The question here is which of 16 crystals of space group I-4m2 that contain nitrogen has a formation energy of -0.919 eV/atom, within 0.070 eV/atom. The formation energy is calculated with PBE in CP2K, one candidate at a time.

The table below lists the volume per atom of each candidate, taken from earlier calculations.

| candidate | volume per atom (Å³) |
|---|---|
| HfSeSN2 | 15.98 |
| ZrSeSN2 | 16.37 |
| HfTi2TaN4 | 10.38 |
| AlGa2Bi2N5 | 15.11 |
| Sc2AlGa2N5 | 12.73 |
| Al2InSbN2 | 17.58 |
| AlGa2In2N5 | 13.25 |
| Al2GaP2N | 16.83 |
| Y2AlGa2N5 | 14.07 |
| Al2GaN3 | 11.04 |
| TiSeSN2 | 14.78 |
| GaIn4As4N | 25.53 |
| In3SbN2 | 21.98 |
| YScAl2Ga4N8 | 12.68 |
| In3AsN2 | 20.16 |
| ZrHfTi2N4 | 10.81 |

For crystals of space group I-4m2 that contain nitrogen, earlier results suggest that a larger volume per atom usually comes with a higher formation energy, and the search follows this.

Starting with ZrHfTi2N4, we obtain -1.807 eV/atom. Too low. Moving to a larger volume per atom, the search takes ZrSeSN2, at 16.37 Å³, which returns -0.091 eV/atom. From a linear estimate based on the last two results, the target should lie at a volume per atom of roughly 13.69 Å³. We take Y2AlGa2N5, whose volume per atom of 14.07 Å³ is nearest, and get -0.916 eV/atom. That matches the target of -0.919 eV/atom, so this crystal is the one sought.